The question here is which of 11 crystals that contain nickel has an elastic constant C12 of 64.77 GPa, within 4.00 GPa. The elastic constant C12 is calculated with PBEsol in the unnamed code, one candidate at a time. The table below lists the volume per atom of each candidate, taken from earlier calculations.

| candidate | structure | volume per atom (Å³) |
|---|---|---|
| TiNiSi4 | R-3m | 14.443 |
| Ni5SiAs | P4/mmm | 11.478 |
| Al2NiRu | Heusler | 12.444 |
| CoNiS2 | R-3m | 14.627 |
| In2Ni2Au | P3m1 | 16.583 |
| V3Ni | Pm-3n | 12.239 |
| Nb2CoNi2Si4 | P3m1 | 14.327 |
| Y2Ni3S2 | R-3m | 16.346 |
| Ni7Pd | Fm-3m | 10.991 |
| TaAlNiRu | P4mm | 13.758 |
| Ti2NiW | P4/mmm | 14.391 |

We rely on a trend seen in earlier results for crystals that contain nickel. Those with a larger volume per atom mostly have a lower elastic constant C12.

1. For the first candidate, Ni5SiAs, the elastic constant C12 comes out as 139.67 GPa.
2. The value is too high, which points to a larger volume per atom. The next choice, CoNiS2 at 14.627 Å³, yields 72.62 GPa.
3. Since the result exceeds the target, the next choice is Y2Ni3S2, whose volume per atom of 16.346 Å³ is larger. It yields 65.15 GPa.

So this is the crystal that was looked for, and no further candidates need to be checked.